### Setting the density of Ru (hcp) by strain along [1-100] under uniaxial stress

The goal is the strain along [1-100] under uniaxial stress at which Ru (hcp) has a density of 12.55 g/cm³, to within 0.01 g/cm³. Each run uses HSE06 in the unnamed code. The available settings are 0, +1.2, +2.4 and +3.6 %. No others can be computed.

The first setting tried is 0 %. It yields 12.72 g/cm³.

The value so far is too high. Since stretching a crystal usually lowers its density, the next setting is +2.4 %. It gives 12.55 g/cm³. Close enough to the target of 12.55 g/cm³. The search ends after two runs.